Biaxial strain in the (010) plane required for a target volume per atom in Sn3Sb2Te6 (C2/m)

This search finds the biaxial strain in the (010) plane for which Sn3Sb2Te6 (C2/m) reaches a volume per atom of 32.174 Å³, with a tolerance of 0.040 Å³. Runs use PET-OMAD-S in UPET. Permitted settings for the runs are 0, +0.5, +1 and +1.5 %. Intermediate values are not available.

At 0 %, the result is 31.611 Å³.

Stretching a crystal usually gives it more volume. As the value is too low, +1 % is the next setting to try. It gives 32.183 Å³. The target is met within the tolerance, which ends the search.